The task is to find the biaxial strain in the (110) plane that brings the volume per atom of ZrSO (P4/nmm) to 13.21 Å³ within 0.03 Å³. To this end, calculations were performed with PBEsol in the unnamed code. It should be noted that results can be obtained only at -3.6, -2.4, -1.2 and 0 %.

The initial run was made at -2.4 % and produced 13.02 Å³. The value obtained so far is too low. Since stretching a crystal usually gives it more volume, the next run was made at -1.2 %, which gives 13.22 Å³.

The result is within the tolerance, so no further runs are required. An interpolation between the runs indicates that a value of exactly 13.21 Å³ corresponds to roughly -1.26 %.